mBEEF calculations in VASP, one candidate at a time, seek a volume per atom of 14.893 Å³ (within 0.700 Å³) among 12 crystals of two elements. Already known for all candidates is the mean atomic mass:

\begin{tabular}{lrr}
\hline
candidate & structure & mean atomic mass (u) \\
\hline
InAu2 & I4/mmm & 169.59 \\
HgSe & rock salt & 139.78 \\
HgSe & zinc blende & 139.78 \\
VS & NiAs type & 41.50 \\
CdTe & zinc blende & 120.00 \\
TiRh & P4/mmm & 75.39 \\
TaP & rock salt & 105.96 \\
SnO2 & P4\_2/nmc & 50.24 \\
TiO2 & I4\_1/amd & 26.62 \\
CdSe & zinc blende & 95.69 \\
Cu3Pd & P6\_3/mmc & 74.26 \\
VMo3 & Immm & 84.70 \\
\hline
\end{tabular}

In earlier results for crystals of two elements, the volume per atom is mostly larger where the mean atomic mass is higher. Candidates are chosen accordingly.

CdSe comes first and gives 29.302 Å³. This is too high, so a crystal with a lower mean atomic mass comes next: TiO2, with 26.62 u. It gives 11.388 Å³. A straight line through the last two points calls for a mean atomic mass of about 40.13 u. VS, whose mean atomic mass is 41.50 u, comes nearest and gives 13.134 Å³. A straight line through the last two results puts the target at a mean atomic mass of about 56.49 u. Of those left, SnO2 comes nearest (50.24 u) and gives 11.418 Å³. SnO2 moved the result away from the target, so the mean atomic mass is not the only factor. The search continues. To bring the value up, Cu3Pd with a higher mean atomic mass (74.26 u) is calculated next: 12.266 Å³. This is too low, so a crystal with a higher mean atomic mass comes next: VMo3, with 84.70 u. It gives 14.778 Å³. The value falls inside the tolerance, so the search stops with this crystal.